**How the share of Na replaced by Cs is chosen to give NaI (rock salt) a wanted longitudinal speed of sound**

The task is to find the share of Na replaced by Cs at which NaI (rock salt) has a longitudinal speed of sound of 1.905 km/s, within 0.040 km/s. For this, calculations are made with PET-OMAD-S in UPET. Calculations can be run only at the following settings: 0, 25, 75 and 100 %.

The search is started at 0 %, where 2.672 km/s is obtained.
A value that is too high was found at the first setting, which lies at the edge of the available range. All remaining candidates are on one side of it. 25 % is therefore chosen, and the result is 2.430 km/s.
A straight line through the last two runs reaches the target at about 79 %. The nearest setting available is 75 %, where 2.108 km/s is obtained.
The direction of the last step was correct, but a larger change is needed. The calculation is therefore repeated at 100 %, and 1.914 km/s is found.
The result is close enough to the target, 1.905 km/s, and no further runs are needed. In total, four runs were made.